## Matching a set mean nearest-neighbour distance within a group of crystals that contain niobium

Calculations with SCAN in GPAW search 12 crystals that contain niobium for a mean nearest-neighbour distance of 2.6207 Å, within 0.0200 Å. One candidate is calculated at a time.

The mean atomic mass is already available for each candidate. It is shown in the table.

| candidate | structure | mean atomic mass (u) |
|---|---|---|
| Nb6IrSn | Pm-3 | 109 |
| NbAg3S4 | P-43m | 68 |
| TaNbC2 | P-6m2 | 74 |
| KNbO3 | P4mm | 36 |
| BaNbO3 | cubic perovskite | 56 |
| NbRuGe | P-6m2 | 89 |
| NaLiNb2N4 | P2/m | 34 |
| NaNbN2 | R-3m | 36 |
| NbN | rock salt | 53 |
| K2TaNbO6 | R3m | 45 |
| TaNbCo6 | P4/mmm | 78 |
| NbP | WC type | 62 |

Among crystals that contain niobium, a higher mean atomic mass mostly goes with a larger mean nearest-neighbour distance, according to earlier results. The search made use of this. The first candidate is NaLiNb2N4. Its mean nearest-neighbour distance is 2.1684 Å. The value is too low. The search moves to a higher mean atomic mass. NbRuGe, with 89 u, gives 2.5851 Å. This lies below the target. A higher mean atomic mass is needed. Nb6IrSn has 109 u and gives 2.6131 Å. This crystal is the one sought. The search needed three runs in total.